For Cd2TeSe (Cm), we want to find the strain along [010] under uniaxial stress at which the density comes to 5.62 g/cm³, within 0.01 g/cm³. We answer this with calculations using PET-MAD-S 1.6 in UPET 0.3.1. The settings available to us are limited to -3, -1.5, 0, +1.5 and +3 %, so the search has to stay within these values.

Our first calculation is at +3 %, and the result is 5.55 g/cm³. The value so far is too low. We know that stretching a crystal usually lowers its density, so the next setting should lie on the side this points to. We try 0 %, which gives 5.60 g/cm³. If we draw a straight line through the last two results, it meets the target at roughly -1.2 %. We take the closest available setting, -1.5 %, and get 5.62 g/cm³. This is close enough to the target of 5.62 g/cm³, so the search ends after three runs.

The following table gathers the runs we have just walked through, from first to last.

| strain (%) | density (g/cm³) |
|---|---|
| 3 | 5.55 |
| 0 | 5.60 |
| -1.5 | 5.62 |